Which pressure gives Ti2AlCu (Pmmm) a volume per atom of 14.7 Å³, within 0.1 Å³? To find out, we calculate the volume per atom with PBEsol in VASP at several settings. Only the settings 0, 4, 8, 12 and 16 GPa are open to calculation, and no values in between can be tried.

At 16 GPa, the starting point, the result is 13.3 Å³.

So far the value is too low. Physics gives a clear hint here: pressure lowers the volume per atom. Following that hint, we move to 12 GPa and obtain 13.6 Å³.

A straight line through the last two runs reaches the target at about -2.7 GPa. The nearest setting available is 0 GPa, which gives 14.7 Å³.

This meets the tolerance, and no further runs are needed.